The aim is to find the pressure at which HfGeO4 (I4_1/a) has a volume per atom of 9.791 Å³, to within 0.040 Å³. Calculations were carried out with PBEsol in VASP. The setting may take the values 0, 5, 10 and 20 GPa and no others.

The search begins at 0 GPa, where the result is 10.199 Å³. So far the value is too high. It is known that pressure lowers the volume per atom. The search therefore continues with 5 GPa, and the result is 9.994 Å³. Fitting a straight line to the two most recent points suggests about 10.0 GPa. The closest setting that can be used is 10 GPa, where the result is 9.808 Å³. This value meets the target within the tolerance, and the search is therefore complete.